**Finding the right strain along [100] under uniaxial stress for a target minimum direct gap of HfSnO4 (Cmmm)**

For HfSnO4 (Cmmm), which strain along [100] under uniaxial stress brings the minimum direct gap to 1.93 eV, give or take 0.01 eV? We find out by running WC in Elk. The geometries come from an earlier relaxation with PBE. Only the settings 0, +1, +2 and +3 % can actually be computed here.

A first run at 0 % comes out at 2.05 eV. We started at the edge of the range and landed too high. From here the search can only go one way, so we try +1 %. This gives 1.99 eV.

Drawing a straight line through the last two results, we expect the target at about +2.0 %. At +2 %, the nearest setting we can use, the result is 1.93 eV. The run at +2 % gives 1.93 eV, close enough to 1.93 eV, and we stop after three runs.

All runs so far, listed in the order they were done:

```
strain (%)	minimum direct gap (eV)
0	2.05
1	1.99
2	1.93
```